This search looks for the biaxial strain in the (001) plane that brings the volume per atom of InBN2 (P-4m2) to 10.293 Å³. A deviation of up to 0.010 Å³ is accepted. All runs use PBE in CP2K 2026.2. Only the settings -1, -0.5, 0, +0.5 and +1 % were available for the runs.

At -0.5 %, the calculation yields 10.223 Å³.

The value obtained so far is too low. Since stretching a crystal usually gives it more volume, the search moves to +0.5 %. This run gives 10.358 Å³.

By a linear estimate, the target lies at roughly +0.02 %. The run is made at 0 %, the nearest available setting. It returns 10.290 Å³.

This value meets the target of 10.293 Å³ within the tolerance. The search is complete.